# Screening crystals that contain silicon by their Debye temperature

Our goal is a Debye temperature of 341.6 K, within 30.0 K, and the candidates are 12 crystals that contain silicon. Each is calculated separately with PBEsol using GPAW.

Before the search begins, it helps to recall the mean nearest-neighbour distance of each candidate, which earlier calculations have already provided. These values are given in the following table.

```
candidate           structure  mean nearest-neighbour distance (Å)
HfSiC2                 P6_3mc                               1.9493
SiC               zinc blende                               1.8899
SiGeO4                   Cmmm                               1.8155
SnSiO4                 I4_1md                               1.8174
SiO2                 P4_2/mnm                               1.7744
RuSi                    P2_13                               2.3867
NiSiGe           half-Heusler                               2.4004
Si7Ge                   P-4m2                               2.3629
SiPbO3       cubic perovskite                               2.0095
SiSn                rock salt                               2.7874
Si2Ge3Sn                 P3m1                               2.4371
ZrTiSi2N4O2                P1                               1.7215
```

Earlier results for crystals that contain silicon show that those with a larger mean nearest-neighbour distance mostly have a lower Debye temperature. This trend guides the choice of which candidate to try next. The first candidate is SiO2, and its Debye temperature comes out as 1156.8 K. Because the last value is too high, the next candidate should have a larger mean nearest-neighbour distance. SiSn, at 2.7874 Å, is chosen and yields 247.4 K. Being below the target, the result points toward a smaller mean nearest-neighbour distance, so we calculate Si2Ge3Sn (2.4371 Å) and find 353.0 K. With that, the search is over, since this crystal matches the target within the tolerance after three runs.